We look for a crystal with a Young's modulus of 88 GPa, within 4 GPa, among 9 crystals of space group P-4m2. Candidates are calculated one at a time with SevenNet-l3i5, using SevenNet.

For each candidate, the volume per atom has been calculated before. These values are collected in the table below.

```
candidate,volume per atom (Å³)
TiAlAs2,24.32
TaSiC2,12.39
AlGa3As2P2,22.15
GeSn2C,22.33
Co3Ni3Ru2,11.44
AlInAs2,26.54
GaInBi2,36.54
GaTlSb2,34.44
La2MnCoGe2,21.20
```

Since earlier results for crystals of space group P-4m2 mostly pair a larger volume per atom with a lower Young's modulus, the volume per atom of each candidate serves as a guide to its Young's modulus.

A first calculation for GaInBi2 gives a Young's modulus of 27 GPa.

This is too low, so the next candidate has a smaller volume per atom: GaTlSb2, whose volume per atom is 34.44 Å³. It gives 29 GPa.

That is too low. A candidate with a smaller volume per atom is needed, so AlInAs2 (26.54 Å³) comes next and gives 67 GPa.

From the last two results, a straight line reaches the target at a volume per atom of roughly 22.17 Å³. The remaining candidate closest to this is AlGa3As2P2, at 22.15 Å³, and it gives 90 GPa.

That value is close enough to 88 GPa, so this crystal is the one sought, found after four runs.